Here the task is to find the thickness of a film with (11-20) faces that brings the work function of TiW2CN2 (P-6m2) to 4.371 eV, with a tolerance of 0.010 eV. The runs are done with PBEsol in the unnamed code. Runs are possible at 4.3, 5.7, 7.2 and 8.6 Å, and at no other settings.

Starting at 8.6 Å, I find 4.468 eV.

My first run used a setting at one end of the range, and the value came out too high. That leaves settings on one side only, so I try 5.7 Å next, which gives 4.378 eV.

This is near enough to 4.371 eV, and the search is finished.